Locating a crystal with a chosen formation energy among crystals that contain mercury

The question is which of 10 crystals that contain mercury has a formation energy of -0.594 eV/atom, within 0.020 eV/atom. We calculate the formation energy for one candidate at a time, with revTPSS in VASP.

For each candidate, the volume per atom is known from previous calculations, as listed here.

| candidate | structure | volume per atom (Å³) |
|---|---|---|
| Hg4Te3Se | P-43m | 34.18 |
| MgZn2Hg2S5 | Imm2 | 22.73 |
| Zn2CdHg2S5 | Imm2 | 23.30 |
| MgHg3Te4 | P-43m | 35.18 |
| Hg3TeSeS | Imm2 | 30.60 |
| HgAs2O6 | P-31m | 11.82 |
| Hg4TeSe2S | P4/mmm | 24.16 |
| Hg2TeSe | P3m1 | 32.82 |
| Zn2Hg2PbS5 | Imm2 | 24.39 |
| HgPb4Te4Se | R3m | 31.78 |

Previous results for crystals that contain mercury suggest a rule we can use here: a larger volume per atom mostly comes with a higher formation energy. We pick candidates accordingly.

1. For MgHg3Te4, the first candidate, the formation energy is -0.290 eV/atom.
2. The result is above the target. We therefore choose a candidate with a smaller volume per atom, namely Hg3TeSeS (30.60 Å³), and obtain -0.096 eV/atom.
3. Against expectation, the value for Hg3TeSeS moved away from the target. We keep in mind that the volume per atom is only a rough guide and carry on. We are above the target and go to a smaller volume per atom: the calculation for MgZn2Hg2S5, with a volume per atom of 22.73 Å³, yields -0.607 eV/atom.

This crystal is therefore the one we were looking for, and the search ends after three runs.